Out of 9 crystals that contain titanium, one with a formation energy of -2.31 eV/atom is wanted, within 0.08 eV/atom. The formation energy of each candidate is calculated separately, with PBE in the unnamed code. The table below lists the volume per atom of every candidate, taken from earlier calculations.

```
candidate           volume per atom (Å³)
TiZnO3 (C2/m)                      11.68
TiWSi2 (P-6m2)                     15.00
TiVCo2Si2 (Pmn2_1)                 12.52
Hf2TiMoSi4 (Pmm2)                  16.35
TiAl2Rh (I4/mmm)                   14.84
TiCo6Si3Pb3 (P3m1)                 14.76
Ti6Ga2B (P-62m)                    15.41
Ti4Co7Ge6 (Im-3m)                  13.21
ZrTiPb2O6 (R3m)                    13.87
```

The selection is guided by a trend seen in earlier results for crystals that contain titanium: a larger volume per atom mostly comes with a higher formation energy.

1. Starting with TiCo6Si3Pb3, the calculated formation energy is 0.08 eV/atom.
2. That is too high. A candidate with a smaller volume per atom is needed, so TiZnO3 (11.68 Å³) comes next and gives -2.33 eV/atom.

That value is close enough to -2.31 eV/atom, so this crystal is the one sought, found after two runs.